Which of 14 crystals of space group Pm has a shear modulus of 173.53 GPa, within 5.00 GPa? The shear modulus was calculated with MACE-MPA-0 in MACE, one candidate at a time.

Earlier calculations give the following values of volume per atom for the candidates.

```
candidate      volume per atom (Å³)
NiAg11Sn3Sb                  19.023
NiPtRu2Si4                   13.794
TiInH2O4                      9.745
Sc3Al3Ga2N8                  12.254
CrFe3NiPt                    12.463
ZrHf3Si2C2                   14.330
Ni2Pd4GeSn2                  15.948
Cu2Ag10Sn3Sb                 18.767
ZrHfTi4N6                    10.465
Si4Ge3SnPb3C5                18.012
CrFeB7C                       7.131
Ta4NbMo3C4                   13.324
Ga2In2Sb3As                  31.505
NiAuPd2Si4                   14.631
```

Earlier results for crystals of space group Pm show that those with a larger volume per atom mostly have a lower shear modulus. This guides the choice of the next candidate. The search begins with NiAuPd2Si4, which gives 47.96 GPa. The value falls short, which points to a crystal with a smaller volume per atom. Next is CrFeB7C (7.131 Å³), giving 171.06 GPa. So this is the crystal we were after, and no further candidates need checking.